This problem asks for the biaxial strain in the (001) plane that brings the mean nearest-neighbour distance of ZnCd2Se3 (I-4m2) to 2.580 Å, within 0.001 Å. Each run is a PBE calculation in VASP 6.6.1. A run may be performed at each of the settings -3, -2, -1 and 0 %, but at no other setting.

At 0 %, the first calculation yields 2.593 Å. The result so far is too high, and since stretching a crystal usually moves its atoms apart, the setting -1 % is the appropriate next step. It gives 2.586 Å.

Drawing a straight line through the last two points puts the target near -1.9 %. The next run is therefore made at -2 %, the nearest available setting, and gives 2.580 Å. The result agrees with the target of 2.580 Å within the tolerance, so the search is complete after three runs.